We want to find the biaxial strain in the (0001) plane at which WSeS (P-6m2) has an in-plane stress of -1.812 GPa, give or take 0.300 GPa. To do so, we run calculations with r2SCAN+D3(BJ) in GPAW 26.7.0. The calculations can only be carried out at a fixed set of settings, namely -1, -0.5, +0.5 and +1 %.

The first run, at -1 %, gives -3.133 GPa.

With the current result too low, physics offers a clear hint: more stretching needs more tensile stress. Following that hint, the search moves to -0.5 %, which gives -1.650 GPa. With this, the target of -1.812 GPa is met within the tolerance, and no further runs are needed.